Finding the biaxial strain in the (001) plane that gives KF (rock salt) a chosen band gap

Calculations with PBEsol, run in Quantum ESPRESSO, can tell us at which biaxial strain in the (001) plane the band gap of KF (rock salt) comes to 5.90 eV, within a tolerance of 0.02 eV. The calculations can only be carried out at a fixed set of settings, namely -1.5, 0, +1.5 and +3 %.

We begin at 0 %, which gives 6.19 eV. The value is above the target, but from one run we cannot yet tell which way the setting should change. A second run at −1.5 % gives 6.30 eV. Following a straight line through the latest two runs leads to roughly +4.0 %. At +3 %, the closest setting, the value is 5.90 eV. The target of 5.90 eV has now been reached closely enough, and the search finishes after three runs.